Locating a given effective electron mass among crystals that contain indium

The aim is to identify, among 9 crystals that contain indium, a crystal whose effective electron mass is 0.46 mₑ to within 0.02 mₑ. Candidates are calculated one after another with r2SCAN using VASP.

The minimum direct gap of each candidate is known from earlier calculations and is listed below.

```
candidate,minimum direct gap (eV)
NaInS2 (I-42d),2.54
Al2GaInP4 (Pm),1.84
Sc4AlInN6 (C2/m),2.07
ZnIn4P4S (R3m),0.99
In8AsP7 (Cm),0.90
Y2AlIn3N6 (Cm),1.02
YScAlInN4 (Cm),2.20
Ga2InAs2P (I-4m2),0.84
Sc3InO6 (Cm),4.30
```

The choice of candidate is guided by earlier results for crystals that contain indium: where the minimum direct gap is larger, the effective electron mass is mostly larger as well. The search starts with Al2GaInP4, which gives 0.29 mₑ. Too low, so the search moves to a larger minimum direct gap. YScAlInN4, with 2.20 eV, gives 0.46 mₑ. With this result the target of 0.46 mₑ is met within the tolerance, and this crystal is therefore the answer.